Among 12 crystals that contain tungsten, a crystal with a formation energy of -0.337 eV/atom within 0.030 eV/atom is sought. The formation energy is calculated for one candidate at a time, with PBE+D3(BJ) in VASP 6.6.1.

Values of mean nearest-neighbour distance from earlier calculations are available for all candidates. They are given below.

| candidate | structure | mean nearest-neighbour distance (Å) |
|---|---|---|
| NbWTe4 | Pmn2_1 | 2.76 |
| W2Sn2Se5S3 | P3m1 | 2.58 |
| WSeS | Cm | 2.45 |
| W3MoSe8 | Cmcm | 2.53 |
| W2MoSeS5 | Cm | 2.42 |
| WMoTe4 | Cm | 2.72 |
| Ta2WS6 | Cm | 2.43 |
| VW3Te4S4 | P3m1 | 2.51 |
| ReWTe3Se | Pm | 2.66 |
| TaW2MoS8 | P1 | 2.41 |
| ZrWSeS3 | P3m1 | 2.52 |
| TiWSe4 | P-3m1 | 2.54 |

For crystals that contain tungsten, earlier results indicate that the formation energy is mostly higher where the mean nearest-neighbour distance is larger. Candidates are chosen accordingly.

1. Calculation of the first candidate, VW3Te4S4, yields -0.501 eV/atom.
2. With the result too low, W2Sn2Se5S3 is calculated next, as its mean nearest-neighbour distance of 2.58 Å is larger. The value obtained is -0.317 eV/atom.

This crystal is therefore the one sought, and the search ends after two runs.